I sought the share of Sn replaced by Zr at which the lattice parameter b of Si2GeSn3N8 (Pm) reaches 3.2188 Å within 0.0020 Å, using MACE-MPA-0+D3(BJ) calculations in MACE. Calculations can be carried out only at the following settings: 0, 33.3, 66.7 and 100 %.

The first run, at 100 %, gave 3.2256 Å. Starting from an extreme setting gave a value that was too high. With every remaining setting on one side, 66.7 % was tried next, and the result was 3.2186 Å. The result agrees with the target within the tolerance, and the search was complete after two runs. If I interpolate between the runs, I obtain about 67.7 % as the setting giving exactly 3.2188 Å.